The task is to set the biaxial strain in the (11-20) plane so that the minimum direct gap of HgS (P3_221) is 2.635 eV, give or take 0.007 eV. We use r2SCANh calculations in VASP. Before these calculations, the structures had been relaxed with a different method, HSE06+D3. The runs are limited to -1.5, -0.75, 0, +0.75 and +1.5 %.

We start at 0 %. The result is 2.564 eV. That is too low. To find out which way to go, we make a second run at -0.75 %. The result is 2.527 eV. The last two runs give a linear estimate of about +1.44 %. The nearest available setting is +1.5 %. It gives 2.631 eV. This is within the tolerance, and the search is finished.